**Finding the pressure that gives Zn3SeS2 (P6_3mc) a chosen band gap**

The task here is to find the pressure that brings the band gap of Zn3SeS2 (P6_3mc) to 2.788 eV, with a tolerance of 0.020 eV. The answer comes from calculations with MN15-L using VASP 6.6.1. These calculations start from structures that had been relaxed with PBEsol, not with the method used for the values themselves. Calculations are available only at the following settings: 0, 2, 6 and 8 GPa.

We start at 0 GPa and obtain 2.510 eV.

Since the first run already sat at one end of the range of settings and its value was too low, the remaining candidates all lie on one side of it. Of these, 2 GPa comes next, and it gives 2.618 eV.

A linear estimate from the last two runs puts the target at about 5.1 GPa. The nearest setting we can use is 6 GPa, and it gives 2.801 eV.

The result lies within the tolerance, so no further runs are needed.